At which biaxial strain in the (010) plane does the density of Fe2NiPt (Pmmm) reach 11.637 g/cm³? A deviation of 0.010 g/cm³ is allowed. The runs use MACE-MPA-0 in MACE 0.3.16. The settings at which a calculation may be performed are restricted to -1.6, -0.8, 0, +0.8 and +1.6 %.

A first calculation at 0 % gives 11.788 g/cm³.

So far the result was too high. It is known that stretching a crystal usually lowers its density. That pointed to +0.8 % as the next setting. The run gave 11.715 g/cm³.

A linear estimate puts the target near +1.65 %. The nearest setting available is +1.6 %. There the result is 11.639 g/cm³.

This meets the target. The setting is +1.6 %, and the value is 11.639 g/cm³.